Target: an effective hole mass of 1.804 mₑ, within 0.060 mₑ. Candidates: 12 crystals of space group P-6m2. I calculate them one by one with PBEsol, in GPAW. From previous calculations, the candidates have the following minimum direct gaps:

| candidate | minimum direct gap (eV) |
|---|---|
| La2Se2S | 1.5 |
| Y2CuAgO4 | 2.5 |
| Sc2TiN2O2 | 1.4 |
| KZnAs | 0.4 |
| NaBiS2 | 1.7 |
| K2Be2SbAs | 0.6 |
| Ca2SbBr | 1.4 |
| CaPbO2 | 1.7 |
| LaLuO3 | 2.0 |
| KHfPBr2 | 1.0 |
| Mg4As2Se | 0.6 |
| BaLiAs | 0.5 |

Among crystals of space group P-6m2, a larger minimum direct gap has mostly gone with a larger effective hole mass in earlier results. This guides my choice.

Starting with La2Se2S: 0.416 mₑ. Too low a result was obtained, and the next candidate, Y2CuAgO4, was picked for its larger minimum direct gap of 2.5 eV. Its result is 4.816 mₑ. That is above the target. Next is NaBiS2, with a smaller minimum direct gap of 1.7 eV. Result: 0.740 mₑ. A linear estimate gives a minimum direct gap of about 1.9 eV. Among the remaining candidates, LaLuO3 is closest with 2.0 eV. It gives 1.763 mₑ. So this is the one, and I stop here.